## Finding the biaxial strain in the (010) plane that gives Al5In3Sb4As2P2 (Cm) a set mean nearest-neighbour distance

At which biaxial strain in the (010) plane would the mean nearest-neighbour distance of Al5In3Sb4As2P2 (Cm) come to 2.528 Å, within 0.002 Å? We answered this with PET-OMAD-S runs in UPET. The search was limited to the settings for which runs were possible, namely -0.8, 0, +0.8 and +1.6 %.

A first run at 0 % gave 2.516 Å. The value was too low. Since stretching a crystal usually moves its atoms apart, the next run used +0.8 %, which gave 2.523 Å.

A linear estimate from the last two runs put the target near +1.37 %, so we ran at +1.6 %, the closest setting available. It gave 2.531 Å. Between the neighbouring settings +0.8 % and +1.6 % the result passed the target of 2.528 Å, but both values were outside the tolerance. We therefore recorded +1.6 %, whose value of 2.531 Å was closest, and noted that a straight line between the two results reached the target at about +1.30 %.

The following table records each run in the sequence in which it was performed.

```
strain (%)  mean nearest-neighbour distance (Å)
0                                         2.516
0.8                                       2.523
1.6                                       2.531
```